## Biaxial strain in the (001) plane and the mean nearest-neighbour distance of LiInCd2Se4 (I-42m)

At which biaxial strain in the (001) plane does the mean nearest-neighbour distance of LiInCd2Se4 (I-42m) reach 2.598 Å, within 0.003 Å? Calculations with PET-OMat-S in UPET 0.3.1 answer this. We can compute results at -3, -1.5, 0, +1.5 and +3 %, and at no other setting.

The first run, at 0 %, gives 2.613 Å. The value so far is too high. It is known that stretching a crystal usually moves its atoms apart. The next run therefore used −3 % and gave 2.582 Å.

Drawing a straight line through the last two results gives about −1.5 %. The run at −1.5 %, the nearest setting, yields 2.597 Å. This is within the tolerance, and the search ends.